To find an elastic constant C44 of 60 GPa within 3 GPa among 13 crystals of space group R-3c, candidates are calculated one at a time with MACE-MPA-0 in MACE. The table lists the formation energy of each candidate from previous calculations.

```
candidate  formation energy (eV/atom)
Zr3N                            −0.94
ZrHgS3                          −0.82
AlInS3                          −0.67
NbAl5                           −0.27
NbCuO3                          −1.95
MgOsO3                          −1.60
Al2S3                           −1.01
Al2O3                           −3.17
AlGaS3                          −0.69
ZnCS3                            0.02
Al5Cu                            0.00
AlGaSe3                         −0.54
Al5Co                           −0.11
```

Among crystals of space group R-3c, a higher formation energy has mostly gone with a lower elastic constant C44 in earlier results. The choice is guided by this.

1. The first candidate, Al2O3, gives 132 GPa.
2. The value exceeds the target, so MgOsO3, with a higher formation energy of −1.60 eV/atom, comes next and gives 62 GPa.

This crystal matches the target of 60 GPa within tolerance and is the one sought, found after two runs.